## Finding the thickness of a film with (001) faces that gives InI (Cmcm) a target electron affinity

This search looks for the thickness of a film with (001) faces that brings the electron affinity of InI (Cmcm) to 3.281 eV within 0.010 eV, using GPAW with r2SCAN. You can choose from 4.7, 7, 9.3 and 11.7 Å. Other settings cannot be run.

To begin, we calculate at 11.7 Å. The result is 3.443 eV.

With the first run at the end of the range already too high, every remaining candidate lies on one side. The workflow picks 7 Å and obtains 3.284 eV. That is close enough to 3.281 eV, and the search ends after two runs.